### Longitudinal speed of sound of crystals that contain tungsten: search for a target value

Among 11 crystals that contain tungsten, one with a longitudinal speed of sound of 5.058 km/s, within 0.080 km/s, was sought. Each candidate was calculated in turn with SevenNet-l3i5 in SevenNet 0.13.0.

For each candidate the volume per atom was known from earlier calculations, as listed in the following table.

| candidate | volume per atom (Å³) |
|---|---|
| AlW2Mo2S8 (Imm2) | 18.141 |
| Ta2IrW (Heusler) | 16.587 |
| W6P5N (P-62m) | 13.465 |
| Nb5Ga2W (P-4m2) | 17.151 |
| VWGe (I4mm) | 14.636 |
| Cs2WCl6 (Fm-3m) | 32.900 |
| WMoN2 (P-3m1) | 10.296 |
| AlWMo3S8 (R3m) | 18.174 |
| W3MoSi7Ge (Cm) | 13.927 |
| Hf4W2C3N3 (Pm) | 11.537 |
| Ta2W3C2N3 (Pm) | 10.672 |

The candidates were ordered using earlier results for crystals that contain tungsten: in those, a larger volume per atom mostly meant a lower longitudinal speed of sound.

For AlW2Mo2S8, the first candidate, the longitudinal speed of sound came out as 4.491 km/s.

Being too low, the result pointed to a smaller volume per atom. VWGe (14.636 Å³) was calculated next and gave 4.446 km/s.

Against the rule of thumb, VWGe took the result further from the target. The volume per atom was clearly not the only factor, and the search continued. Being too low, the result pointed to a smaller volume per atom. Hf4W2C3N3 (11.537 Å³) was calculated next and gave 5.075 km/s.

With 5.075 km/s, Hf4W2C3N3 was within the tolerance. The search ended after three runs.